The aim is a density of 3.983 g/cm³ for SiGe (wurtzite), within 0.007 g/cm³, by changing the strain along [0001] under uniaxial stress. Each setting was calculated with r2SCAN, using the unnamed code. One thing to be aware of is that the setting cannot be varied freely. Runs are possible at -3.6, -2.4, -1.2 and 0 % and at no other values.

I started at -1.2 %, which gives 3.962 g/cm³. The current result is too low, and stretching a crystal usually lowers its density. Putting those two together, the next setting to try was -3.6 %. It gave 4.034 g/cm³. From the last two runs, a linear estimate gives about -1.9 %. Taking the nearest available setting, -2.4 %, the result is 3.998 g/cm³. Neither -2.4 % nor -1.2 % gives a value within the tolerance, although the target of 3.983 g/cm³ lies between their results and they are adjacent settings. The closest is -2.4 %, with 3.998 g/cm³. A linear estimate places the target at about -1.9 %.